The task: find the share of Hf replaced by Zr at which HfO2 (P4_2/nmc) has a lattice parameter c of 5.242 Å, give or take 0.003 Å. Calculations with PBE, run in VASP, will answer it. For this question, the allowed settings are 0, 25, 50, 75 and 100 %. A run at any other setting is not possible.

Starting at 100 %, the result is 5.280 Å. Because we started at an extreme setting and the result was too high, there is only one direction left to go. Next comes 75 %, which gives 5.268 Å. Using a straight line through the two latest results, the estimate is about 21 %. The closest setting we can use is 25 %, and it yields 5.242 Å. That is within the tolerance of the target, so the search is finished.